The target is a transverse speed of sound of 3.368 km/s, with a tolerance of 0.100 km/s. There are 15 elemental crystals to choose from. Each transverse speed of sound comes from a rev-vdW-DF2 calculation in CP2K.

For reference, the table gives the mean nearest-neighbour distance of all candidates. The numbers are from earlier calculations.

```
candidate     mean nearest-neighbour distance (Å)
Ti (P6/mmm)                                2.6878
Pt (fcc)                                   2.7969
Re (fcc)                                   2.7550
Pd (fcc)                                   2.7774
Ti (hcp)                                   2.8585
Mn (fcc)                                   2.4726
Ag (fcc)                                   2.9133
Tc (fcc)                                   2.7290
Si (diamond)                               2.3632
C (diamond)                                1.5486
Nb (bcc)                                   2.8607
Al (fcc)                                   2.8621
Mo (bcc)                                   2.7340
Au (fcc)                                   2.9167
Sr (hcp)                                   4.2587
```

Among elemental crystals, a larger mean nearest-neighbour distance usually goes with a lower transverse speed of sound. The search uses this to pick the next candidate.

First, Pd is calculated. It gives 2.057 km/s.

The value is too low. The next crystal, Si, has a smaller mean nearest-neighbour distance of 2.3632 Å. The result is 5.325 km/s.

By a straight line through the last two results, the target lies near a mean nearest-neighbour distance of 2.6112 Å. The next candidate is Ti (P6/mmm), with 2.6878 Å. It gives 3.541 km/s.

The linear estimate for the mean nearest-neighbour distance is about 2.7193 Å. Of the remaining crystals, Tc is closest, at 2.7290 Å. The value is 3.564 km/s.

This goes against the rule of thumb. Tc moved the result away from the target. Factors other than the mean nearest-neighbour distance play a part. Since the result was too high, the search moved to Re, a crystal with a larger mean nearest-neighbour distance of 2.7550 Å. Its value was 3.024 km/s.

The value falls short of the target. The search moves to a smaller mean nearest-neighbour distance. Mo has 2.7340 Å and gives 3.432 km/s.

The result is within the tolerance of the target. This crystal is the answer, found after six runs.